Target: a minimum direct gap of 2.33 eV, within 0.10 eV. Candidates: 14 crystals of space group R-3m. Method: mBJ in VASP 6.6.1, one candidate per run. Before these calculations, all structures had been relaxed with PBE. The table lists the mean atomic mass of each candidate, which is already known.

| candidate | mean atomic mass (u) |
|---|---|
| RbLi6BiO6 | 31 |
| CsCuF2 | 59 |
| Pb2SeS | 131 |
| Pb2TeSe | 155 |
| LuAgF4 | 60 |
| InAgO2 | 64 |
| AgBiSe2 | 119 |
| Zr3Sn3N8 | 53 |
| ScAgF4 | 38 |
| CsLi6BiO6 | 34 |
| AgSbF4 | 51 |
| NaLi6BiO6 | 26 |
| Si4BiSb3O14 | 41 |
| KLi6BiO6 | 28 |

The choice follows a trend from earlier results for crystals of space group R-3m: where the mean atomic mass is higher, the minimum direct gap is mostly smaller.

The first candidate is RbLi6BiO6. Its minimum direct gap comes out at 2.68 eV. Since the value is too high, we try Si4BiSb3O14. Its mean atomic mass of 41 u is higher. The result is 3.21 eV. The value for Si4BiSb3O14 moved away from the target. Thus mean atomic mass is not the only factor. We go on. Since the value is too high, we try InAgO2. Its mean atomic mass of 64 u is higher. The result is 2.26 eV. The result is close enough to 2.33 eV, so this is the crystal looked for.